One of 10 crystals that contain silicon with a volume per atom of 10.9 Å³, within a tolerance of 0.7 Å³, is sought. The candidates are calculated in turn with AM05, using ABINIT.

The candidates are listed below together with their mean atomic mass, which is already known.

| candidate | structure | mean atomic mass (u) |
|---|---|---|
| SiGe | zinc blende | 50.4 |
| SiSn | P6_3mc | 73.4 |
| TaIrSi | half-Heusler | 133.8 |
| HfSiC2 | R3m | 57.6 |
| SiC | P6_3mc | 20.0 |
| Ge2SiN4 | spinel | 32.8 |
| Hf2SiN4 | spinel | 63.0 |
| SiSn7 | P3m1 | 107.4 |
| SiSn | wurtzite | 73.4 |
| HfSiC2 | P3m1 | 57.6 |

Earlier results for crystals that contain silicon show that those with a higher mean atomic mass mostly have a larger volume per atom. This is used to guide the choice of candidates.

For the first candidate, SiSn (P6_3mc), the calculation gives 27.0 Å³. A crystal with a lower mean atomic mass is needed because the last value is too high. The choice falls on SiC (mean atomic mass 20.0 u), which gives 10.3 Å³. This crystal is therefore the one that was sought, and the search ends.